The task is to find which of 12 crystals of space group C2/c has a minimum direct gap of 4.0 eV, within 0.3 eV. The minimum direct gap is computed with r2SCAN+D3(BJ) in the unnamed code, one candidate at a time.

The candidates and their known mean atomic mass are listed below.

```
candidate  mean atomic mass (u)
Ta2S5                        75
BaTiS4                       52
CCl4                         31
H4C4NO                        8
SiF4                         21
BaSe2                        98
CBr4                         66
CF4                          18
GeF4                         30
FeC5O5                       18
Sr2ScTaO6                    50
CI4                         104
```

Earlier results for crystals of space group C2/c show that those with a higher mean atomic mass mostly have a smaller minimum direct gap. We use this to guide the choice of the next candidate. The calculation for CCl4, our first candidate, returns 4.7 eV. To bring the value down toward the target, we try a higher mean atomic mass. Sr2ScTaO6, at 50 u, gives 4.0 eV. This crystal falls within the tolerance of the target, so the search ends with it.